# Searching crystals of space group Pmmm that contain silicon for a target maximum zone-centre phonon frequency without LO shift

We look for a crystal with a maximum zone-centre phonon frequency without LO shift of 278.6 cm⁻¹, give or take 20.0 cm⁻¹, among 12 crystals of space group Pmmm that contain silicon. The maximum zone-centre phonon frequency without LO shift is computed for one candidate after another, with SevenNet-l3i5 in SevenNet.

For every candidate, the mean atomic mass is known in advance. Here they are:

| candidate | mean atomic mass (u) |
|---|---|
| Ti3NbSi4 | 43.6 |
| SiGe2PbO8 | 42.4 |
| Si3GeO8 | 23.7 |
| SiGe2SnO8 | 35.0 |
| ZrSi2PbO8 | 40.2 |
| SiGePb2O8 | 53.6 |
| Cu3Pd3Si2 | 70.8 |
| Ni3Pd3Si2 | 68.9 |
| TaW3Si8 | 79.8 |
| HfSiGe2O8 | 40.0 |
| Hf2SiGeO8 | 48.8 |
| HfTi2SiO8 | 35.9 |

In earlier results for crystals of space group Pmmm that contain silicon, the ones whose mean atomic mass is higher mostly have a maximum zone-centre phonon frequency without LO shift that is lower, so the mean atomic mass is a useful guide here.

1. Our first calculation is for SiGe2SnO8 and gives 874.4 cm⁻¹.
2. Being too high, this points towards a higher mean atomic mass. The candidate Cu3Pd3Si2, with a mean atomic mass of 70.8 u, gives 226.9 cm⁻¹.
3. A straight line through the last two results puts the target at a mean atomic mass of about 67.9 u. Of the candidates left, Ni3Pd3Si2 comes nearest (68.9 u), and it gives 272.5 cm⁻¹.

With that, the crystal we were after is found, after three runs.